The question was at which pressure the minimum direct gap of Ga5InAs3P3 (P3m1) reaches 0.74 eV, to within 0.02 eV. I've tried to answer it with WC calculations in FLEUR MaX-R8.1. For the geometries, I used structures that had been relaxed with PBE beforehand. We can run at 0, 1.5, 3 and 4.5 GPa, but not at anything in between or beyond those.

A first calculation at 0 GPa came out at 0.34 eV.

The opening run took the setting at one limit of the range and fell short. Every remaining candidate therefore lay on one side, and 1.5 GPa came next, giving 0.48 eV.

A linear estimate from the last two points puts the target at roughly 4.3 GPa, so the next run was at 4.5 GPa, the closest available setting, giving 0.73 eV.

That falls within the tolerance, so no further runs were needed.

I've listed every run below in the order it was carried out.

| pressure (GPa) | minimum direct gap (eV) |
|---|---|
| 0 | 0.34 |
| 1.5 | 0.48 |
| 4.5 | 0.73 |